This search looks for the biaxial strain in the (001) plane at which the density of SiSn7 (Cm) comes to 5.405 g/cm³, to within 0.010 g/cm³. PBEsol calculations, run in VASP. The grid of settings is fixed at -1.5, -0.75, 0, +0.75 and +1.5 %, so every run has to use one of these.

At 0 % the result is 5.448 g/cm³. As stretching a crystal usually lowers its density, a value that is too high calls for a step toward +0.75 %. That run gives 5.399 g/cm³. The target is met within tolerance after two runs. No further runs. For exactly 5.405 g/cm³, interpolation gives about +0.658 %.